Which of 11 films with (010) faces has a work function of 4.46 eV, within 0.04 eV? The work function is calculated with PBEsol in GPAW, one candidate at a time. We start from known values. The mean nearest-neighbour distance of each candidate has been calculated before, and the table shows the results.

```json
[
  {"candidate": "NbAl6W(010)", "crystal structure": "C2/m", "film": "9.7 Å", "mean nearest-neighbour distance (Å)": 2.66},
  {"candidate": "NiPdGe2(010)", "crystal structure": "Pmc2_1", "film": "18.0 Å", "mean nearest-neighbour distance (Å)": 2.39},
  {"candidate": "TaWSi4(010)", "crystal structure": "Cmmm", "film": "8.0 Å", "mean nearest-neighbour distance (Å)": 2.54},
  {"candidate": "Ba3Al2Si2(010)", "crystal structure": "Immm", "film": "7.5 Å", "mean nearest-neighbour distance (Å)": 2.90},
  {"candidate": "WMoSi4(010)", "crystal structure": "Cmmm", "film": "3.9 Å", "mean nearest-neighbour distance (Å)": 2.49},
  {"candidate": "TiMoSi2(010)", "crystal structure": "P-6m2", "film": "5.8 Å", "mean nearest-neighbour distance (Å)": 2.48},
  {"candidate": "VW2Si6(010)", "crystal structure": "Immm", "film": "7.8 Å", "mean nearest-neighbour distance (Å)": 2.52},
  {"candidate": "FeCoB2(010)", "crystal structure": "Pmc2_1", "film": "3.9 Å", "mean nearest-neighbour distance (Å)": 1.86},
  {"candidate": "NiGe(010)", "crystal structure": "Pnma", "film": "5.1 Å", "mean nearest-neighbour distance (Å)": 2.31},
  {"candidate": "NiIrGe2(010)", "crystal structure": "P2_1/m", "film": "5.4 Å", "mean nearest-neighbour distance (Å)": 2.38},
  {"candidate": "Ti2SiGe(010)", "crystal structure": "P-6m2", "film": "5.2 Å", "mean nearest-neighbour distance (Å)": 2.51}
]
```

Earlier calculations on films with (010) faces show that the work function mostly decreases as the mean nearest-neighbour distance increases. This rule, which we apply only to films with (010) faces, guides the choice.

1. Starting with NiGe(010), we find a work function of 4.57 eV.
2. We are above the target, so we move to NiIrGe2(010), with a larger mean nearest-neighbour distance of 2.38 Å. Its result is 4.80 eV.
3. Contrary to the rule of thumb, NiIrGe2(010) takes us further from the target. Other factors besides the mean nearest-neighbour distance must play a role, and we carry on. We are above the target, so we move to TaWSi4(010), with a larger mean nearest-neighbour distance of 2.54 Å. Its result is 4.31 eV.
4. Drawing a straight line through the last two points, we expect the target near a mean nearest-neighbour distance of 2.49 Å. The closest remaining candidate is WMoSi4(010), at 2.49 Å, which yields 4.46 eV.

The result fits the target of 4.46 eV, so this is the crystal we wanted. In all, the search took four runs.